The question addressed here is at which pressure the static permittivity of SiGeO4 (Cmmm) reaches 12.09, within 0.07. It is answered by PBE calculations in VASP. Calculations can be carried out only at 0, 2, 4, 6 and 8 GPa.

At 4 GPa, the first calculation yields 12.64. This is too high, and a single run does not show in which direction to move. A second run is therefore made at 2 GPa, giving 13.00. The change moved the value away from the target. The next run is therefore made on the other side, at 8 GPa, and yields 12.07. With this result inside the tolerance, the search ends.